# Selecting among crystals of space group R-3m by electron mean free path at 300 K

Target: an electron mean free path at 300 K of 11.38 nm, within 0.30 nm. Candidates: 10 crystals of space group R-3m. Method: r2SCAN in the unnamed plane-wave code, one crystal per run. Previous calculations provide the Fermi velocity for every candidate:

| candidate | mean Fermi velocity (×10⁵ m/s) |
|---|---|
| YZrN2 | 8.4 |
| LaZrN2 | 7.4 |
| TaSiC2 | 7.0 |
| Mg2InN | 5.8 |
| Ti2GaC | 4.7 |
| ScZrN2 | 8.2 |
| V2AlC | 2.5 |
| Li | 8.5 |
| Nb2GaC | 5.0 |
| RhIr | 6.3 |

For crystals of space group R-3m, previous results indicate that the electron mean free path at 300 K mostly rises with the Fermi velocity: a higher Fermi velocity tends to mean a longer electron mean free path at 300 K. The choice of candidate follows this trend.

Starting with Mg2InN, we obtain 6.33 nm.

The result falls short, so we pick Li, with a higher Fermi velocity of 8.5 ×10⁵ m/s. Its result is 11.51 nm.

This crystal falls within the tolerance of the target, so the search ends with it.